## On finding a specified formation energy among crystals of three elements

One of 11 crystals of three elements is to be identified whose formation energy comes to 0.4414 eV/atom, within 0.0900 eV/atom. The candidates are calculated in turn with RPBE in SIESTA 5.4.2. The following table lists the candidates together with their volume per atom, taken from earlier calculations.

```
candidate          volume per atom (Å³)
PdPtCl8 (Imm2)                   25.056
NiPtSi2 (Pm)                     14.143
HfTiN2 (P4/mmm)                  11.016
ScAlN2 (P3m1)                    12.774
TiSi2O6 (C222)                   16.177
Os2BSb (P2_1)                    16.897
NbGe2Sn (P-4m2)                  29.496
TaMoN2 (P6_3/mmc)                10.685
Cu9Ag3Sn4 (Pm)                   16.593
ZrW2Mo (P2/m)                    17.484
Ru4Si3Ge (Pm)                    14.341
```

Within crystals of three elements, those with a larger volume per atom have in earlier results mostly shown a higher formation energy. The next candidate is chosen with this in mind.

The search begins with NiPtSi2. Its formation energy is −0.5238 eV/atom. Too low a result calls for a larger volume per atom. The candidate ZrW2Mo, at 17.484 Å³, gives 0.0882 eV/atom. The result falls short of the target. The next candidate is therefore PdPtCl8, whose volume per atom is larger at 25.056 Å³. Its result is −0.4035 eV/atom. Against the expected tendency, PdPtCl8 lies further from the target than the previous candidate. The volume per atom is thus not the only factor, and the search goes on. Since the value is too low, the search moves to a larger volume per atom and takes NbGe2Sn (29.496 Å³), which yields 0.5268 eV/atom. This is the crystal that was looked for, and the search stops here.